We look for the pressure that brings the lattice parameter a of In2Ag (I4/mmm) to 3.2541 Å, allowing a deviation of 0.0020 Å. The runs are PBE calculations carried out in VASP. Calculations are available only at 0, 0.5, 1, 1.5 and 2 GPa, so the answer has to be chosen from among these settings.

We begin at 0 GPa and obtain 3.2999 Å.

We know that pressure usually shortens the lattice parameters. With the value so far too high, this tells us to continue with 0.5 GPa, and that run yields 3.2873 Å.

A linear estimate based on the last two runs gives about 1.82 GPa. The nearest possible setting, 2 GPa, yields 3.2539 Å.

That is close enough to the target, and the search is complete after three runs.